To find the thickness of a film with (111) faces at which Zr (fcc) has a density of states near the Fermi level of 1.79 states/eV per atom, within 0.02 states/eV per atom, a series of PBE calculations was run in GPAW. Runs can be performed at 5.1, 7.7, 10.3 and 12.9 Å, and at no settings in between.

A first calculation at 10.3 Å returns 1.71 states/eV per atom. The first value lies below the target, but with only one point the direction is unclear. A second run at 7.7 Å gives 1.79 states/eV per atom. This is within the tolerance of the target, so the search ends here.